### Searching crystals that contain molybdenum for a target Fermi velocity

Among 9 crystals that contain molybdenum, we look for a Fermi velocity of 6.3 ×10⁵ m/s, within 0.2 ×10⁵ m/s. One candidate at a time, rVV10 calculations in VASP 6.6.1 give the Fermi velocity. The table lists the mean atomic mass of each candidate, which is already known.

```
candidate,mean atomic mass (u)
TiMo (Cmmm),72
CuIrWMo (Pmm2),134
WMo3 (P2/m),118
TaMo (Cmmm),138
WMo (Cmmm),140
Al2Mo (I4/mmm),50
MoTe2 (CdI2 type),117
VMoP2 (Imm2),52
MoSiGe (I4mm),66
```

For crystals that contain molybdenum, earlier results link a higher mean atomic mass to a higher Fermi velocity in most cases, and we pick candidates accordingly. First comes CuIrWMo, with a result of 3.9 ×10⁵ m/s. Too low, so we pick WMo, with a higher mean atomic mass of 140 u, and get 7.4 ×10⁵ m/s. From the last two points, a straight line gave about 138 u for the mean atomic mass at the target. TaMo, with 138 u, was nearest among those left and gave 6.3 ×10⁵ m/s. This is the crystal we look for, and no further candidates are needed.